**Looking through crystals of space group R3m for a target mean nearest-neighbour distance**

Among 13 crystals of space group R3m, one with a mean nearest-neighbour distance of 1.9959 Å, within 0.0200 Å, is wanted. The calculations are done with MACE-MPA-0+D3(BJ) in MACE, candidate by candidate. We already have the mean atomic mass for all candidates, as listed below.

```
candidate     mean atomic mass (u)
Mg2Zn5O7                     34.82
GaInSeS                      73.89
ScAlO3                       23.99
LiBrO3                       26.97
ZnBe3Se3S                    45.17
Ga4InP5                      54.86
Al3Ga2As3P2                  50.71
Na2TaNbO6                    41.58
Zn3AlInO6                    39.45
Al2SbP                       51.67
AlInP2                       50.94
Zn2Be3Cd2Se7                 66.82
Zn2Be3Cd2Te7                 91.13
```

For crystals of space group R3m, a higher mean atomic mass has mostly gone together with a larger mean nearest-neighbour distance in earlier results, and this helps us decide which candidate to try.

A first calculation for Al2SbP gives 2.4263 Å.

That is too high. Moving to a lower mean atomic mass, we take ScAlO3, whose mean atomic mass is 23.99 u. Its result is 1.9609 Å.

Drawing a straight line through the previous two points, the target should be near a mean atomic mass of 26.07 u. The nearest remaining candidate is LiBrO3, at 26.97 u, which gives 1.7421 Å.

Here the rule of thumb fails: the result for LiBrO3 lies further from the target. Other things besides the mean atomic mass matter, and we go on. Since the result is below the target, we look for a higher mean atomic mass. ZnBe3Se3S, at 45.17 u, gives 2.1988 Å.

From a linear estimate, a mean atomic mass of about 37.08 u should hit the target. Of the remaining crystals, Mg2Zn5O7 is closest at 34.82 u, and its result is 1.9847 Å.

The search ends here, as this crystal matches what we were looking for.